## A crystal of specified surface energy from films that contain gallium

Which of 15 films that contain gallium has a surface energy of 0.501 J/m², within 0.100 J/m²? The surface energy is calculated with r2SCAN+D3(BJ) in the unnamed code, one candidate at a time. Values of mean nearest-neighbour distance for the candidates, taken from earlier calculations:

| candidate | crystal structure | film | mean nearest-neighbour distance (Å) |
|---|---|---|---|
| InGaZnO4(11-20) | R3m | 6.6 Å | 1.93 |
| Al3GaO6(11-20) | R-3 | 9.8 Å | 1.80 |
| Sc4AlGaN6(010) | C2/m | 4.6 Å | 2.09 |
| GaIn2AsP2(010) | Cc | 18.5 Å | 2.43 |
| GaHgSbTe(11-20) | R3m | 6.6 Å | 2.65 |
| AlGa2P3(010) | Imm2 | 11.7 Å | 2.33 |
| GaInS3(11-20) | R3c | 9.5 Å | 2.31 |
| GaAlP2(110) | I-42d | 5.8 Å | 2.33 |
| AlGaInAs3(010) | Imm2 | 8.3 Å | 2.47 |
| GaInP2(11-20) | P3m1 | 6.0 Å | 2.38 |
| GaInO3(10-11) | R-3 | 8.6 Å | 1.91 |
| AlGa4P5(100) | Imm2 | 3.9 Å | 2.28 |
| Al2GaInN4(100) | I-4 | 11.3 Å | 1.88 |
| ScGaCu2O4(11-20) | P-3m1 | 7.7 Å | 1.87 |
| GaAlN2(100) | P-4m2 | 7.9 Å | 1.86 |

In earlier results for films that contain gallium, the surface energy is mostly lower where the mean nearest-neighbour distance is larger. Candidates are chosen accordingly.

The first candidate is Al2GaInN4(100), with a surface energy of 3.104 J/m². The result is too high, so GaHgSbTe(11-20) follows, with a larger mean nearest-neighbour distance of 2.65 Å. It yields 0.437 J/m². The value falls inside the tolerance, so the search stops with this crystal.